The task here is to find the biaxial strain in the (100) plane at which HfSn3S8 (C2/m) has a band gap of 0.41 eV, allowing 0.01 eV either way. The calculations use PBE+D3(BJ) in VASP. I can only run the calculation at the following settings: 0, +0.5, +1 and +1.5 %.

A run at 0 % comes first, and it yields 0.46 eV. At the extreme setting I started from, the result was too high. With just one direction left open, +1 % is next, and it gives 0.36 eV. A linear estimate based on the last two runs gives about +0.50 %. Since +0.5 % is the nearest setting available, I run it and find 0.41 eV. The result is close enough to the target, so I end the search after three runs.